# Dependence of the band gap of HfSe2 (CdI2 type) on the number of layers

The aim is to find the number of layers at which the band gap of HfSe2 (CdI2 type) reaches 0.382 eV, within 0.007 eV. Calculations with LDA (VWN) in FLEUR MaX-R8.1 are used to answer this. The atomic positions and cell shapes were optimized in advance with another method, r2SCAN+D3(BJ). Calculations are available only at the settings 1, 2, 3 and 4 layers.

At 2 layers, the first calculation yields 0.442 eV.

This is too high. A single run does not show which way the setting should move, so a second run is made at 4 layers. It gives 0.387 eV.

This is close enough to the target of 0.382 eV, and the search stops.